My aim was a crystal with a minimum direct gap of 5.748 eV, within 0.100 eV, chosen from 10 crystals of three elements. I calculated each candidate's minimum direct gap in turn with PBE+D3(BJ) in VASP 6.6.1. The structures themselves come from an earlier relaxation with r2SCAN.

For every candidate, the mean atomic mass is already known:

```
candidate,mean atomic mass (u)
MgGa2O4 (Imma),33
CsTlCl3 (Fm-3m),89
KGaSe2 (I-42d),67
Al2AsP (Cm),40
Rb5NaSe3 (P-62m),76
Li2SiO3 (Cmc2_1),15
H4BrN (P-43m),16
Te6Br2O11 (Cmcm),58
Cd3TeSe2 (P6_3mc),104
ZnGeP2 (I-42d),50
```

Among crystals of three elements, earlier results suggest that a higher mean atomic mass mostly goes with a smaller minimum direct gap. That gave me a way to choose.

I began with Te6Br2O11 and got 2.641 eV.

Falling short of the target, I turned to a crystal with a lower mean atomic mass, Li2SiO3 at 15 u. It gives 5.697 eV.

That value is what I was looking for, so the search ends with this crystal.